Matching a wanted electron affinity within films that contain aluminium

Among 8 films that contain aluminium, one is sought whose electron affinity is 3.944 eV within 0.080 eV. Calculations with LDA in GPAW are run on one candidate after another. Before the calculations, each structure was relaxed with PBEsol.

Here is the band gap of each candidate, from earlier calculations.

```
candidate        crystal structure                    film  band gap (eV)
Al2SbAs(11-20)                P3m1                   8.4 Å          1.268
LiAlO2(001)               P4_12_12                   7.8 Å          3.749
AlGaPN(11-20)                 P3m1                   5.3 Å          0.952
Al3SbAsP(010)                   Cm                   6.1 Å          0.169
Al4As3N(10-10)                   –  14 Å, N at the surface          0.825
Al3AsP2(11-20)                P3m1                   9.8 Å          0.821
AlIn2P3(010)                    Cc                  18.2 Å          1.112
CaLiAlF6(11-20)               P312                  10.0 Å          6.170
```

Earlier results for films that contain aluminium show that those with a larger band gap mostly have a smaller electron affinity. We use this to choose the next candidate.

1. The search opens with Al3SbAsP(010), whose electron affinity is 5.300 eV.
2. That is too high, so next is a crystal with a larger band gap. This is Al2SbAs(11-20), at 1.268 eV, and it gives 4.085 eV.
3. That is above the target. A crystal with a larger band gap should help, so LiAlO2(001) (3.749 eV) is next, giving 2.863 eV.

The window for the band gap is 1.268 eV to 3.749 eV, based on the results so far and the rule guiding the search. Checked against the untried candidates, it comes up empty. The nearest value we found was 4.085 eV, for Al2SbAs(11-20). The search ends without a match.